# Which of the crystals that contain hydrogen meets a target minimum direct gap

The aim is to find, among 8 crystals that contain hydrogen, one with a minimum direct gap of 1.278 eV, within 0.100 eV. Candidates are calculated one by one with PBEsol+D3(BJ) in VASP 6.6.1.

From earlier calculations, the candidates have the following volumes per atom:

```
candidate        volume per atom (Å³)
SrAlSiH (P3m1)                   17.6
NaHS (R3m)                       15.5
MgAl2H8 (P-3m1)                  11.5
NaHS (Pbcm)                      15.4
NaHS (P2_1/m)                    15.5
LiHO (P4/nmm)                     7.9
KCdHCO3 (P-6m2)                  12.9
NaAlH4 (I4_1/a)                  10.3
```

For crystals that contain hydrogen, earlier results show volume per atom and minimum direct gap mostly moving in opposite directions. A larger volume per atom therefore points to a smaller minimum direct gap. Candidate one is NaAlH4, at 4.402 eV. Too high, so the search moves to a larger volume per atom and takes SrAlSiH (17.6 Å³), which yields 1.306 eV. This crystal fits the target, and no further candidates are needed.